Target density of BaB6 (Pm-3m): scan over pressure

Calculations with PBEsol in the unnamed plane-wave code were run for BaB6 (Pm-3m) to find the pressure giving a density of 4.34 g/cm³, within 0.01 g/cm³. Only the settings -2, -1, 0, 0.3, 0.7, 1.5, 3, 5, 7.5 and 10 GPa were accessible to the calculations.

We started at 0 GPa, which gave 4.40 g/cm³.

Because pressure raises the density, a value that was too high pointed towards −2 GPa. The run at −2 GPa gave 4.34 g/cm³. The value fell within the tolerance around the target of 4.34 g/cm³, which ended the search.